We're looking through 9 sheets that contain hafnium for a band gap of 0.793 eV, with a tolerance of 0.030 eV. The band gap of each candidate is calculated with LDA in SIESTA 5.4.2 as we go.

So we start from what earlier calculations give for the mean nearest-neighbour distance of each candidate:

```
candidate          form  mean nearest-neighbour distance (Å)
HfSe2          2 layers                               2.6398
ZrHfTeSe3      2 layers                               2.6764
HfTe2          5 layers                               2.8453
HfS3           2 layers                               2.3333
HfWTe4     single layer                               2.7620
HfSn2S6    single layer                               2.5470
ZrHfS4         4 layers                               2.5162
ZrHfP2Cl2  single layer                               2.5268
Hf3SnSe8       2 layers                               2.6527
```

Here is what guides the choice: among sheets that contain hafnium, a larger mean nearest-neighbour distance mostly goes with a smaller band gap, going by earlier results.

Starting with HfTe2, we get a band gap of 0.000 eV. This undershoots. The search turns to Hf3SnSe8, whose mean nearest-neighbour distance is smaller at 2.6527 Å. The result is 0.000 eV. Below the target. Next is ZrHfS4, whose mean nearest-neighbour distance is smaller at 2.5162 Å, giving 0.719 eV. The result lies below the target. The next candidate therefore has a smaller mean nearest-neighbour distance, namely HfS3 at 2.3333 Å, and gives 0.786 eV. This is the crystal that meets 0.793 eV, and we stop.